Screening of crystals that contain barium for a chosen volume per atom

Using SIESTA 5.4.2 with vdW-DF-C09, volume per atom is calculated candidate by candidate to find which of 12 crystals that contain barium reaches 14.66 Å³ within 0.40 Å³.

The mean atomic mass of each candidate is already known and listed below.

| candidate | structure | mean atomic mass (u) |
|---|---|---|
| Ba2TiPbO6 | Fm-3m | 63 |
| Ba2Fe2S2OF2 | I4/mmm | 56 |
| BaTiO3 | Amm2 | 47 |
| Ba3Al2Pb2 | Immm | 126 |
| BaAg2S2 | P-3m1 | 83 |
| Ba2RuPbO6 | P4/mmm | 68 |
| BaSrTi2O6 | Pm | 42 |
| Ba2TaBiO6 | R-3 | 76 |
| BaHgO2 | R-3m | 92 |
| BaNi2P2 | I4/mmm | 63 |
| Ba2CaMoO6 | I4/m | 51 |
| Ba2TaAlO6 | Fm-3m | 58 |

The choice of candidates relies on a trend from earlier results for crystals that contain barium: a higher mean atomic mass mostly goes with a larger volume per atom.

The calculation for Ba3Al2Pb2 comes first and returns 35.49 Å³. Next is Ba2CaMoO6, whose mean atomic mass of 51 u is lower. Its result is 14.60 Å³. This crystal is the one sought, and the search ends after two runs.